At which biaxial strain in its plane does the band gap of WS2 (single layer) reach 1.826 eV, within 0.030 eV? Calculations with HSE06 in Quantum ESPRESSO answer this. Each crystal structure had been relaxed with PBE beforehand. Calculations are available only at the following settings: -2, -1, 0, +1 and +2 %.

At 0 %, the result is 2.263 eV. Since the result is too high and one run cannot tell the direction, a second run follows at -2 %. It gives 2.493 eV. The last step went the wrong way, so +2 %, on the other side, comes next. It gives 1.808 eV. The search is complete, since the result now meets the target of 1.826 eV within the tolerance. It used three runs.